## Dependence of the band gap of CdH2O2 (P-3m1) on strain along [11-20] under uniaxial stress

The aim is to find the strain along [11-20] under uniaxial stress at which the band gap of CdH2O2 (P-3m1) reaches 1.408 eV, within 0.005 eV. This is determined with LDA calculations in CP2K 2026.2. Runs are available at 0, +1.5, +3 and +4.5 % and at no intermediate or further settings.

At 0 %, the first calculation gives 1.474 eV. The first run used a setting at one end of the available range, and the result was too high. Only settings on one side are therefore left, and +3 % was run next. It gave 1.409 eV. Since this is close enough to 1.408 eV, the search is complete.